We want a crystal with a band gap of 3.578 eV, within 0.100 eV, from a list of 9 crystals that contain chlorine. Method: optB88-vdW, program: CP2K 2026.2, one candidate per run. The crystal structures were relaxed beforehand with PBEsol. The mean atomic mass of each candidate is already known:

| candidate | structure | mean atomic mass (u) |
|---|---|---|
| Hg2PCl | R3m | 116.9 |
| NaLi2Sc3N3Cl3 | Cm | 26.7 |
| Li6HS2Cl | C2 | 14.2 |
| Cs2YAgCl6 | Fm-3m | 67.5 |
| LiAuCl2 | P4/mmm | 68.7 |
| Cs2AgAuCl6 | I4/mmm | 78.3 |
| Cs2Pb2Br3Cl3 | P-4m2 | 102.6 |
| Ba10Br4N5Cl | R-3m | 89.9 |
| Cs2AuSbCl6 | P4/mmm | 79.7 |

Earlier results for crystals that contain chlorine show that those with a higher mean atomic mass mostly have a smaller band gap, which helps pick the next candidate.

1. The first run is Ba10Br4N5Cl, giving 1.172 eV.
2. That falls short. Trying a lower mean atomic mass with NaLi2Sc3N3Cl3 (26.7 u) gives 3.499 eV.

That settles it: this is the crystal we were looking for.